The target is a lattice parameter a of 3.794 Å for Sr2TiO4 (I4/mmm), within 0.004 Å. We calculate with rigid-ion Morse in LAMMPS to locate the pressure that gives it. Runs are available at 0, 2, 4, 6 and 8 GPa and at no other setting.

At 0 GPa, the first calculation yields 3.869 Å. With the value too high, the study turns to the side that the physics favours, because pressure usually shortens the lattice parameters. It runs 4 GPa and obtains 3.827 Å. From the last two runs, a linear estimate puts the target at about 7.1 GPa. The run at 8 GPa, the nearest available setting, returns 3.792 Å. The result lies within the tolerance, which ends the search after three runs.